## A target ionisation energy among films that contain aluminium

Among 8 films that contain aluminium, one with an ionisation energy of 5.359 eV is sought, within 0.040 eV. The ionisation energy comes from PBE runs in ABINIT, one candidate after the other. Below is the band gap for each candidate, as found in earlier calculations.

| candidate | crystal structure | film | band gap (eV) |
|---|---|---|---|
| Al2O3(110) | C2/m | 8.6 Å | 3.182 |
| Al2Ga3P5(11-20) | R3m | 7.8 Å | 1.327 |
| AlB2N3(100) | I-4m2 | 8.2 Å | 1.533 |
| MgAlGaO4(11-20) | R3m | 4.8 Å | 2.703 |
| AlGa3AsP3(010) | Cm | 7.9 Å | 1.279 |
| AlBN2(11-20) | R3m | 7.2 Å | 2.026 |
| AlN(10-10) | wurtzite | 5.4 Å | 2.492 |
| AlAs(110) | zinc blende | 8.1 Å | 1.181 |

Among films that contain aluminium, a larger band gap has mostly gone with a higher ionisation energy in earlier results. The choice follows this trend. The search starts with MgAlGaO4(11-20), which gives 6.445 eV. Too high. Next comes AlAs(110), with a smaller band gap of 1.181 eV. Result: 5.364 eV. The result lies within the tolerance, so this is the crystal being sought.